### Search among single layers for a given in-plane Young's modulus

Task: find, among 10 single layers, a crystal whose in-plane Young's modulus is 76.45 N/m (tolerance 1.00 N/m). Method: PBE+D3(BJ), program: GPAW 26.7.0, one candidate per run.

From earlier calculations, the mean nearest-neighbour distance of every candidate is known. The values are:

| candidate | mean nearest-neighbour distance (Å) |
|---|---|
| Si | 2.2469 |
| MgCl2 | 2.5051 |
| As | 2.4744 |
| Ge | 2.3682 |
| In2SeS | 2.5939 |
| Ga2TeSe | 2.5186 |
| Al2SeS | 2.3864 |
| Sb | 2.8357 |
| Ga2SeS | 2.4202 |
| CdCl2 | 2.6517 |

For single layers, earlier results indicate that the in-plane Young's modulus is mostly lower where the mean nearest-neighbour distance is larger. The choice of candidates follows this trend.

The search begins with Ga2TeSe, which gives 62.06 N/m. The value is below the target. The next candidate, Al2SeS, has a smaller mean nearest-neighbour distance of 2.3864 Å and yields 76.29 N/m. The result is within the tolerance, so this is the crystal that was looked for.